Using PBE in the unnamed plane-wave code, we calculate the density of 10 crystals of three elements one at a time until we find one at 6.91 g/cm³, within 0.10 g/cm³.

For each candidate we already know the mean atomic mass, as shown below.

```
candidate          mean atomic mass (u)
AlGa3Sb2 (P6/mmm)                 79.95
Ti3Mo2Te3 (P4mm)                  89.79
Li3Si5P (P6/mmm)                  21.36
Ca2PbB (P-6m2)                    74.54
In2SnTe2 (P4/mmm)                120.71
CdSb2O4 (Pbam)                    59.99
IrRuSi3 (P6mm)                    75.51
Al3RuGe2 (P4mm)                   54.55
Zn2Ga2O3 (P-6m2)                  45.46
Sr2HfF3 (P6/mmm)                  68.45
```

Within crystals of three elements, earlier results link a higher mean atomic mass to a higher density in most cases. This relation shapes the choice of candidates.

We started with Ti3Mo2Te3, which gives 7.92 g/cm³. The result is above the target, which points to a crystal with a lower mean atomic mass. Next is IrRuSi3 (75.51 u), giving 6.84 g/cm³. This crystal is the one we were looking for, so the search stops here.